# PtP (zinc blende): finding the volume per atom that gives a chosen pressure

For PtP (zinc blende) I wanted the volume per atom at which the pressure reaches 3 GPa, within 1 GPa. I searched for it with PBEsol calculations in VASP. Runs can be done at 17.825, 17.891, 18.264, 18.637, 19.011 and 19.382 Å³ and at no other setting.

I started at 19.382 Å³, which gave -6 GPa. The value so far is too low. Since a smaller volume means a higher pressure, I moved to 18.637 Å³, which gave 0 GPa. The last two runs put the target at about 18.264 Å³ on a straight line. At 18.264 Å³, the nearest available setting, I got 3 GPa. Since this lies within the tolerance, no further runs were needed. The search took three runs in total.